The question for CoAg (R-3m) is at which pressure its maximum lasting d-shell moment reaches 1.39 μB, within 0.01 μB. I am answering it with PBEsol+DMFT calculations in w2dynamics 1.1.5 on the bands of Quantum ESPRESSO 7.5. For the structures I used geometries previously relaxed with PBEsol. The DMFT results are for the paramagnetic state at 600 K. I can only run calculations at the following settings: 0, 2, 4, 6 and 8 GPa.

I started at 0 GPa, which gives 1.47 μB. Since the first value, taken at one end of the available settings, was too high, the remaining candidates all lie on a single side. Next comes 2 GPa, and it gives 1.43 μB. Fitting a line to the last two runs puts the target at about 4.0 GPa, so I went to 4 GPa as the nearest setting. It gives 1.40 μB. This result lies within the tolerance, and I ended the search at this point.